The task is to determine the pressure at which the volume per atom of ZrH2 (I4/mmm) reaches 8.67 Å³, within 0.04 Å³. This is addressed by calculations with PBEsol in the unnamed code. Only the following settings can be evaluated: 0, 4, 8 and 16 GPa.

The starting point is 0 GPa. The result there is 8.93 Å³.

With the result too high, the next setting is chosen on the side indicated by physics: pressure lowers the volume per atom. The run at 4 GPa returns 8.69 Å³. This is within the tolerance of the target, and the search ends.